What we want is the strain along [110] under uniaxial stress at which HfO2 (P4_2/nmc) has a uniaxial stress of -3.63 GPa, give or take 0.80 GPa. To find it, we run r2SCAN calculations in VASP. The runs available to us cover -1.6, -0.8, +0.8 and +1.6 %, and nothing in between.

First we try +1.6 %, which gives 7.49 GPa. Here is the reasoning. The value is too high, and more stretching needs more tensile stress. Following that, we pick -0.8 % and get -3.87 GPa. So -0.8 % is our answer, with -3.87 GPa, found in two runs.